Our task is to find a crystal. It should have an ionisation energy of 6.12 eV, within 0.05 eV. The candidates are 11 sheets that contain hafnium, and we calculate them one by one with HSE06@PBE in GPAW. The structures used here were not relaxed with the same method. They were relaxed beforehand with PBE+D3(BJ). We already know the band gap for every candidate from earlier calculations. Here they are.

| candidate | form | band gap (eV) |
|---|---|---|
| HfBrN | 2 layers | 3.352 |
| ZrHfSn2S8 | single layer | 2.224 |
| HfS3 | 2 layers | 2.015 |
| ZrHf3Se7S | single layer | 1.312 |
| ZrHf2Se6 | 3 layers | 1.091 |
| Hf4Se3S5 | 3 layers | 1.560 |
| Hf2SnS6 | 2 layers | 1.926 |
| Hf4Se5S3 | 2 layers | 1.377 |
| Hf4PtSe2S8 | single layer | 1.607 |
| HfS2 | turned 180°, S over Hf | 2.041 |
| HfSe2 | 2 layers | 1.203 |

For sheets that contain hafnium, a larger band gap mostly goes with a higher ionisation energy. Earlier results show this. It helps us pick the next candidate.

First we calculate ZrHfSn2S8. The result is 7.14 eV. This result is too high. So we pick a crystal with a smaller band gap. We choose ZrHf2Se6, whose band gap is 1.091 eV. It gives 5.87 eV. A linear estimate from the last two results places the target near a band gap of 1.314 eV. The closest remaining candidate is ZrHf3Se7S, at 1.312 eV, giving 6.02 eV. By a straight line through the last two points, the target lies near 1.459 eV in band gap. Hf4Se5S3 (1.377 eV) is nearest and gives 6.09 eV. Here we have found the crystal we were looking for. No more candidates need checking.